**Target electron affinity in films with (10-10) faces**

Using PBE+D3(BJ) in CP2K 2026.2, the electron affinity is calculated for candidates from 12 films with (10-10) faces in turn until one lies within 0.08 eV of 4.11 eV. The crystal structures were relaxed with PBEsol before these calculations.

The band gap of each candidate is known from earlier calculations and is listed below.

```
candidate,crystal structure,film,band gap (eV)
Ba3BrCl5(10-10),–,"14 Å, Br at the surface",4.46
AlGa3In2N6(10-10),P31m,9.9 Å,1.25
AlN(10-10),wurtzite,8.1 Å,2.56
CdPbS2(10-10),R-3m,6.9 Å,1.20
BaNaBi(10-10),P-62m,22.3 Å,0.33
Ba3Cl5F(10-10),–,"14 Å, F at the surface",4.91
Ge3Sn(10-10),P-3m1,"14.4 Å, H-capped",0.16
ZnO(10-10),wurtzite,5.6 Å,1.35
ZnTe(10-10),wurtzite,7.4 Å,1.82
Ba3ICl5(10-10),–,"14 Å, I at the surface",3.59
SiC(10-10),P6_3mc,"10.7 Å, H-capped",2.67
GaAs(10-10),wurtzite,13.9 Å,0.84
```

The candidates are films with (10-10) faces. For such films with (10-10) faces, earlier results link a larger band gap with a smaller electron affinity in most cases. The choice relies on this link. The search starts with Ba3BrCl5(10-10), which gives 2.45 eV. Since the value is below the target, a crystal with a smaller band gap is chosen next. This is ZnTe(10-10) (1.82 eV), which gives 3.31 eV. Below target. Next is BaNaBi(10-10), chosen for its smaller band gap (0.33 eV), with the result 2.29 eV. Contrary to the expected trend, BaNaBi(10-10) moved the value away from the target. The band gap is therefore not the only factor, and the search goes on. Since the value is below the target, a crystal with a smaller band gap is chosen next. This is Ge3Sn(10-10) (0.16 eV), which gives 4.12 eV. This is within the tolerance. The search ends after four runs with this crystal.